Our question is simple to state: what thickness of a film with (010) faces brings the minimum direct gap of ZnHg3Te2Se2 (Cm) to 0.74 eV, to within 0.04 eV? Calculations with PBEsol in the unnamed code will tell us. Runs are available at 4.4, 6.6, 8.7 and 10.9 Å and at no other settings.

We start at 10.9 Å and get 0.55 eV. The value from the first run, made at the end of the range, is too low. The remaining settings all lie on one side, so 6.6 Å comes next. It yields 0.88 eV. Since 6.6 Å and 10.9 Å bracket the target, the next run goes in between, at 8.7 Å. The result is 0.76 eV. At 8.7 Å we get 0.76 eV, which meets the target. The search needed three runs.